Using PBEsol in Quantum ESPRESSO 7.5, I calculate the volume per atom of one candidate at a time until one of 12 crystals that contain cadmium reaches 31.3 Å³, within 0.7 Å³. The table below gives the mean atomic mass of each candidate, which is known in advance.

| candidate | mean atomic mass (u) |
|---|---|
| CdHg3Te3Se (P4/mmm) | 146.99 |
| CdCoO2 (P4/mmm) | 50.84 |
| MgZnCd2O4 (Pm) | 47.31 |
| Cd2SeS (R3m) | 83.96 |
| Zn2CdHgTe4 (Cm) | 119.27 |
| Cd4PtRh (I4/mmm) | 124.61 |
| Cd10Hg2Te10SeS (P1) | 121.35 |
| Mg2CdAu (Heusler) | 89.50 |
| Cd2Hg3Te3Se2 (Imm2) | 136.73 |
| Cd6SeS5 (Cm) | 76.14 |
| SrAl2CdSb (P3m1) | 75.15 |
| MgCdTeSe (Pmm2) | 85.82 |

For crystals that contain cadmium, earlier results suggest that the volume per atom is mostly larger where the mean atomic mass is higher. I let this guide the search.

1. I begin the search with Cd2SeS and obtain a volume per atom of 26.5 Å³.
2. That is too low, so I turn to a crystal with a higher mean atomic mass: Zn2CdHgTe4, whose mean atomic mass is 119.27 u. It gives 31.1 Å³.

With this crystal I have found the one with 31.3 Å³, after two runs in all.